# Searching crystals that contain aluminium for a chosen band gap

Our target is a band gap of 1.52 eV, with a tolerance of 0.10 eV, somewhere among 13 crystals that contain aluminium. We calculate the candidates one by one with TPSS in VASP. Before these calculations, the structures had been relaxed with PBEsol. Each candidate's mean atomic mass is known in advance. The values are:

```json
[
  {"candidate": "Al2InSb2As (I-4m2)", "mean atomic mass (u)": 81.20},
  {"candidate": "Al3Ga2InP6 (Pm)", "mean atomic mass (u)": 43.42},
  {"candidate": "Al3CoNiCu (P3m1)", "mean atomic mass (u)": 43.69},
  {"candidate": "AlIn2SbP2 (I-4m2)", "mean atomic mass (u)": 73.39},
  {"candidate": "AlBN2 (P-4m2)", "mean atomic mass (u)": 16.45},
  {"candidate": "AlGa2In2Sb5 (R3m)", "mean atomic mass (u)": 100.49},
  {"candidate": "Al2GaInSb4 (Cm)", "mean atomic mass (u)": 90.69},
  {"candidate": "AlHO2 (Pmn2_1)", "mean atomic mass (u)": 15.00},
  {"candidate": "Al3GaIn2N6 (Cm)", "mean atomic mass (u)": 38.70},
  {"candidate": "Sc3AlIr4 (Im-3m)", "mean atomic mass (u)": 116.34},
  {"candidate": "Al2Ga3P5 (Cm)", "mean atomic mass (u)": 41.80},
  {"candidate": "AlBiO3 (R3c)", "mean atomic mass (u)": 56.79},
  {"candidate": "Ba2TaAlO6 (Fm-3m)", "mean atomic mass (u)": 57.86}
]
```

In earlier results for crystals that contain aluminium, the band gap has mostly been smaller where the mean atomic mass is higher, so the mean atomic mass serves as a guide for picking candidates.

For the first candidate, Al3CoNiCu, the calculation gives 0.00 eV. Too low, so we choose a lower mean atomic mass. The next candidate is AlBN2 (16.45 u), which gives 3.08 eV. The linear estimate from the last two results is a mean atomic mass of about 30.25 u. We take Al3GaIn2N6, the nearest candidate left with 38.70 u, and obtain 1.65 eV. A straight line through the last two results puts the target at a mean atomic mass of about 40.72 u. Of the candidates left, Al2Ga3P5 comes nearest (41.80 u), and it gives 1.51 eV. This crystal therefore meets the target of 1.52 eV, and the search is complete after four runs.